Among 12 crystals of space group P3m1 that contain selenium, one with a band gap of 1.4 eV, within 0.1 eV, is sought. Calculations with WC in SIESTA are run one candidate at a time.

The table below shows the formation energy for each candidate. The values come from earlier calculations.

| candidate | formation energy (eV/atom) |
|---|---|
| Zn2HgTe2Se | -0.272 |
| ZnCdSeS | -0.606 |
| Cd2HgTe2Se | -0.309 |
| Mg8Se3S5 | -1.407 |
| MgCd2Se2S | -0.834 |
| ZnBe3Se4 | -0.678 |
| Zn3Hg3SeS5 | -0.455 |
| ZnHgSeS | -0.441 |
| Hg2SeS | -0.278 |
| ZnSnTeSe | -0.216 |
| Zn3CdSeS3 | -0.702 |
| Zn5HgTe3Se3 | -0.352 |

For crystals of space group P3m1 that contain selenium, earlier results link the formation energy and the band gap. A higher formation energy mostly means a smaller band gap. The choice of candidates follows this rule.

We start with Zn5HgTe3Se3, which gives 0.0 eV. This is too low, so the next candidate has a lower formation energy: MgCd2Se2S, with -0.834 eV/atom. It gives 0.3 eV. Too low. A crystal with a lower formation energy is next. Mg8Se3S5 has -1.407 eV/atom and gives 2.6 eV. The search is complete, and it found nothing. Following the search rule, the wanted crystal should have a formation energy from -1.407 eV/atom to -0.834 eV/atom. Not one of the untried candidates lies in this span. Over three runs, the closest value was 0.3 eV, for MgCd2Se2S.